The aim here is to find the pressure for which ZnS (zinc blende) has a mean nearest-neighbour distance of 2.299 Å, to within 0.002 Å. Calculations were carried out with UPET at the PET-OMAD-S+D3(BJ) level. Runs are available at 0, 1.5, 3 and 4.5 GPa and at no other settings.

A calculation at 1.5 GPa gives a value of 2.284 Å.

Because pressure usually brings the atoms closer together, a result that is too low points towards 0 GPa. The calculation at that setting gives 2.298 Å. With the target of 2.299 Å now matched within the tolerance, the search ends after two runs.